Using GLLB-SC in GPAW, we calculate the effective hole mass of 11 crystals that contain titanium one at a time until one comes to 1.6 mₑ, within 0.1 mₑ. The crystal structures had been relaxed with PBE before these calculations.

Before starting, we gather the band gaps of the candidates from earlier calculations, as shown in the table below.

\begin{tabular}{lrr}
\hline
candidate & structure & band gap (eV) \\
\hline
TiZnTl2S4 & C2/m & 1.03 \\
TiSn3O8 & Immm & 3.92 \\
PbTiO3 & P4mm & 3.42 \\
Ti2N2O & Cc & 2.84 \\
TiGeO4 & Pmmm & 3.19 \\
HfTi2GeO8 & Imm2 & 3.50 \\
BaTiO3 & R3m & 4.65 \\
HfTi3O8 & Cm & 4.02 \\
ZrHfTi2S8 & P2 & 1.25 \\
Ti3Pt3SiGe2 & I-4m2 & 1.44 \\
Ti3PtS8 & R-3m & 0.59 \\
\hline
\end{tabular}

For crystals that contain titanium, earlier results suggest that the effective hole mass is mostly larger where the band gap is larger. We let this guide the search.

Our first choice is HfTi2GeO8. Its effective hole mass is 2.5 mₑ. That is too high, so next comes a crystal with a smaller band gap: ZrHfTi2S8, whose band gap is 1.25 eV. It gives 0.3 mₑ. Going by a linear estimate through the last two results, the target lies at a band gap near 2.58 eV. Among the remaining crystals, Ti2N2O is closest with 2.84 eV, and it gives 1.6 mₑ. So this is the crystal in question, and no further candidates need to be checked.